The aim is to find the biaxial strain in the (11-20) plane at which the mean nearest-neighbour distance of Hf3Mo3C2N4 (P3m1) reaches 2.212 Å, within 0.001 Å. Calculations with LDA in VASP are used to answer this. Runs can be performed at -0.75, 0, +0.75 and +1.5 %, and at no settings in between.

A first calculation at 0 % returns 2.199 Å. At this point the result is too low. It is known that stretching a crystal usually moves its atoms apart. This points the search toward +1.5 %, where the value is 2.212 Å. This meets the target of 2.212 Å within the tolerance, so the search stops after two runs.